The aim is to identify, among 16 crystals that contain mercury, a crystal with a bulk modulus of 50.4 GPa within 1.0 GPa, calculating the bulk modulus of one candidate after another with PET-OMat-S in UPET. Earlier calculations have already provided the mean nearest-neighbour distance of every candidate, summarised in the table that follows.

| candidate | structure | mean nearest-neighbour distance (Å) |
|---|---|---|
| Cd3HgSeS3 | P3m1 | 2.5896 |
| FeHgSb2 | P-3m1 | 2.6918 |
| Hg3TeSe2 | P3m1 | 2.7372 |
| HgTe | wurtzite | 2.8861 |
| Hg3As2 | Pn-3m | 2.8449 |
| MnHgS2 | P-4m2 | 2.4714 |
| Ac2ZnHg | Heusler | 3.4541 |
| Mg4Hg2SeS5 | P3m1 | 2.5068 |
| Cd4HgTe4Se | R3m | 2.8141 |
| Fe3Ni4Hg | Pmmm | 2.5020 |
| Cd3HgTe2S2 | P3m1 | 2.6577 |
| Zn5HgS6 | Pm | 2.3709 |
| Ca2MgHgPd | Imm2 | 2.9383 |
| CdHg5Te6 | Pm | 2.8827 |
| Cd2HgTe2S | P3m1 | 2.7227 |
| MgCd4Hg3Se4S4 | P3m1 | 2.5844 |

For crystals that contain mercury, earlier calculations indicate that where the mean nearest-neighbour distance is larger, the bulk modulus is mostly lower. This trend steers the search. The search opens with HgTe, for which the result is 31.7 GPa. Since the result lies below the target, the next candidate should have a smaller mean nearest-neighbour distance. The crystal FeHgSb2, with 2.6918 Å, gives 44.4 GPa. A linear estimate through the previous two points places the target at a mean nearest-neighbour distance near 2.6000 Å. Of the untried candidates, Cd3HgSeS3 with 2.5896 Å lies closest and comes out at 50.3 GPa. With this the result falls inside the tolerance, which identifies the crystal that was looked for.